Which of 15 sheets that contain tellurium has a work function of 5.07 eV, within 0.04 eV? The work function is calculated with PBEsol in SIESTA 5.4.2, one candidate at a time. From previous calculations, the mean nearest-neighbour distance of every candidate is known. The table lists them.

```json
[
  {"candidate": "ReMoTe4", "mean nearest-neighbour distance (Å)": 2.7064},
  {"candidate": "SnTeS", "mean nearest-neighbour distance (Å)": 2.7329},
  {"candidate": "TiTeS", "mean nearest-neighbour distance (Å)": 2.5295},
  {"candidate": "TaBiTe2Se2", "mean nearest-neighbour distance (Å)": 2.6904},
  {"candidate": "AlPTe2Se2", "mean nearest-neighbour distance (Å)": 2.5844},
  {"candidate": "FeTe", "mean nearest-neighbour distance (Å)": 2.5567},
  {"candidate": "CoTe2", "mean nearest-neighbour distance (Å)": 2.5445},
  {"candidate": "WTe2", "mean nearest-neighbour distance (Å)": 2.7353},
  {"candidate": "NiTe", "mean nearest-neighbour distance (Å)": 2.5135},
  {"candidate": "NiTe2", "mean nearest-neighbour distance (Å)": 2.5614},
  {"candidate": "HfSnTe2Se2", "mean nearest-neighbour distance (Å)": 2.7520},
  {"candidate": "GeSnTe4", "mean nearest-neighbour distance (Å)": 2.8678},
  {"candidate": "SbTe2", "mean nearest-neighbour distance (Å)": 3.0048},
  {"candidate": "MoTeS", "mean nearest-neighbour distance (Å)": 2.5246},
  {"candidate": "MnTe", "mean nearest-neighbour distance (Å)": 2.5671}
]
```

Earlier results for sheets that contain tellurium show that those with a larger mean nearest-neighbour distance mostly have a larger work function, which helps guide the choice.

We start with ReMoTe4. Its work function comes out at 4.40 eV.

The result is below the target. Moving to a larger mean nearest-neighbour distance, we try GeSnTe4 (2.8678 Å), which gives 5.06 eV.

That is a match, which ends the search after two runs.